Matching a prescribed band gap within crystals that contain silver

Calculations with HSE06 in PySCF 2.15.1, carried out for one candidate at a time, are used to find which of 12 crystals that contain silver has a band gap of 3.516 eV within 0.070 eV. The calculations start from structures that had already been relaxed with r2SCAN.

Already known for all candidates is the mean atomic mass, shown in the table below.

| candidate | structure | mean atomic mass (u) |
|---|---|---|
| K4Ag2AsP | Amm2 | 60 |
| K2AgAs | Cmcm | 65 |
| BaAgBi | P6_3/mmc | 151 |
| ScAgTeS | Pmm2 | 78 |
| CuAgS | Cmcm | 68 |
| Ag2Se | antifluorite | 98 |
| AlAgTeS | Pmm2 | 74 |
| K2AgP | Cmcm | 54 |
| Ba2Ag2CS | P-6m2 | 89 |
| Ag2SnPbO4 | P-6m2 | 76 |
| YAgTeS | Pmm2 | 89 |
| SrAgCO3F | P-6m2 | 39 |

Earlier results for crystals that contain silver show that those with a higher mean atomic mass mostly have a smaller band gap. This trend guides the choice of candidates. ScAgTeS is taken first and gives 0.597 eV. This is too low, so a crystal with a lower mean atomic mass is taken next: SrAgCO3F, whose mean atomic mass is 39 u. It gives 3.520 eV. With its result inside the tolerance, this crystal is the one sought, and no further candidates are examined.